Strain along [0001] under uniaxial stress as a control on the transverse strain of TaWMo2N4 (P3m1)

My aim in this section is to find the strain along [0001] under uniaxial stress at which TaWMo2N4 (P3m1) attains a transverse strain of 0.267 %, to within 0.030 %. The calculations were done with PET-OMat-S, using UPET. Calculations are available only at the following settings: -1, -0.5, +0.5 and +1 %.

The first run, at +0.5 %, gives −0.152 %. The value so far is too low. Since a crystal that is stretched in one direction usually shrinks across it, I move to −0.5 %, which gives 0.120 %.

A straight line through the last two runs reaches the target at about −1.04 %. The nearest available setting is −1 %, and there I obtain 0.267 %. The result falls within the tolerance, and three runs were enough to reach it.

The following table gathers the runs described above in the order in which they were made.

```
strain (%),transverse strain (%)
0.5,-0.152
-0.5,0.120
-1,0.267
```